### Crystals of space group P-6m2 that contain ruthenium with a target density: a computational search

To identify which of 13 crystals of space group P-6m2 that contain ruthenium has a density of 6.106 g/cm³ within 0.200 g/cm³, we compute the density of individual candidates sequentially with SevenNet-0 in SevenNet. The mean atomic mass of each candidate, already known, is listed below.

| candidate | mean atomic mass (u) |
|---|---|
| CoRu5 | 94 |
| Co3Ni5Ru2 | 67 |
| Ag3Ru7 | 103 |
| IrRu5 | 116 |
| Co3Ru | 69 |
| RhRu5 | 101 |
| RhRu3 | 102 |
| NiRu5 | 94 |
| Al5Co3Ru2 | 51 |
| Ru8SiGe3 | 88 |
| RhRu9 | 101 |
| Rh3Ru7 | 102 |
| TiPdRu2Si2 | 69 |

For crystals of space group P-6m2 that contain ruthenium, prior data suggest that the mean atomic mass and the density rise together: a higher mean atomic mass mostly coincides with a higher density. This relation is used to guide the search.

We begin with RhRu5, for which the density comes out as 12.011 g/cm³.

This result is too high, so a crystal with a lower mean atomic mass is chosen next: Al5Co3Ru2, with a mean atomic mass of 51 u. It gives 6.054 g/cm³.

This identifies the crystal sought, and no further candidates need to be examined.